Task: find the pressure at which the melting point of AlRu (CsCl type) reaches 3210.85 K, within 30.00 K. Each run calculates the melting point with r2SCAN in VASP. A machine-learned potential gave a first melting point, which was then corrected to r2SCAN. The available settings are 0, 3, 6 and 12 GPa. Runs at other settings are not possible.

The search starts at 0 GPa with a result of 2634.79 K. Result of the first run, at the edge of the range: too low. The search therefore moves to the only side left and runs 3 GPa, obtaining 2810.17 K. From a straight line through the last two results, the target lies near 9.9 GPa. At 12 GPa, the closest available setting, the result is 3191.87 K. This meets the target 3210.85 K within the tolerance. The search ends here, after three runs.